## Locating a chosen longitudinal speed of sound among crystals that contain titanium

Calculations with PET-OMAD-S+D3(BJ), carried out in UPET for one candidate after another, are used to find which of 10 crystals that contain titanium has a longitudinal speed of sound of 7.3 km/s within 0.1 km/s.

As a starting point, the volume per atom of each candidate is taken from earlier calculations and shown in the table.

| candidate | volume per atom (Å³) |
|---|---|
| TiSiC2 (P6_3mc) | 11.4 |
| Ti3Si3N8 (P-6) | 11.9 |
| Ti2Pt2SiGe (P-4m2) | 16.4 |
| TiSiC2 (P3m1) | 11.4 |
| TiSi3C4 (P3m1) | 10.8 |
| Ba2TiSnO6 (Fm-3m) | 13.0 |
| BaTiO3 (cubic perovskite) | 12.3 |
| TiSnO4 (Cmmm) | 11.1 |
| TiRhAs (half-Heusler) | 16.0 |
| TiSiGeN4 (Pm) | 11.8 |

For crystals that contain titanium, earlier results link a larger volume per atom to a lower longitudinal speed of sound in most cases. The choice of the next candidate follows this rule.

Calculated first, Ti3Si3N8 has a longitudinal speed of sound of 8.4 km/s. The result lies above the target. The next candidate therefore has a larger volume per atom, namely Ba2TiSnO6 at 13.0 Å³, and gives 6.7 km/s. The linear estimate from the last two results is a volume per atom of about 12.6 Å³. Closest to this among those left is BaTiO3 at 12.3 Å³, giving 7.3 km/s. That matches the target of 7.3 km/s within the tolerance, so this is the crystal that was looked for.